# Locating a target change in volume per atom among germanium-doped crystals

A change in volume per atom of −0.68 %, to within 0.07 %, is the aim of a search among 14 germanium-doped crystals. Candidates are calculated one at a time with r2SCAN+SOC in the unnamed plane-wave code. Values of the distance to the site's neighbours, obtained in earlier calculations, are given for each candidate in the following table.

| candidate | crystal structure | defect | mean distance to neighbours (Å) |
|---|---|---|---|
| YC2 | I4/mmm | Ge-doped, cell of 24 atoms | 1.80 |
| Cu2HgSiTe4 | I-42m | Ge-doped, cell of 40 atoms | 2.64 |
| Zn2Si2As3P | C2 | Ge-doped, cell of 32 atoms | 2.40 |
| InPt7 | Fm-3m | Ge-doped, cell of 32 atoms | 2.78 |
| AlPd | P2_13 | Ge-doped, cell of 32 atoms | 2.61 |
| Al3Cu2 | P-3m1 | Ge-doped, cell of 30 atoms | 2.53 |
| Sc2AlSi2 | P4/mbm | Ge-doped, cell of 30 atoms | 2.66 |
| BeAg2SiS4 | I-4 | Ge-doped, cell of 40 atoms | 2.23 |
| TiFe4Si3 | P4/mmm | Ge-doped, cell of 32 atoms | 2.40 |
| Nb3Si | Pm-3n | Ge-doped, cell of 32 atoms | 2.88 |
| CuAg2PSe4 | I-4 | Ge-doped, cell of 40 atoms | 2.38 |
| SnTe | rock salt | Ge-doped, cell of 32 atoms | 2.92 |
| La3Au3Bi4 | I-43d | Ge-doped, cell of 40 atoms | 2.66 |
| AlPt | P2_13 | Ge-doped, cell of 32 atoms | 2.61 |

For germanium-doped crystals, a larger distance to the site's neighbours has mostly been found together with a smaller change in volume per atom. The next candidate is chosen on this basis.

The first candidate is Ge-doped Zn2Si2As3P, for which a change in volume per atom of 0.95 % is obtained. This is too high, so a crystal with a larger distance to the site's neighbours is taken next: Ge-doped InPt7, with 2.78 Å. It gives −0.70 %. The crystal sought is thus found after two runs.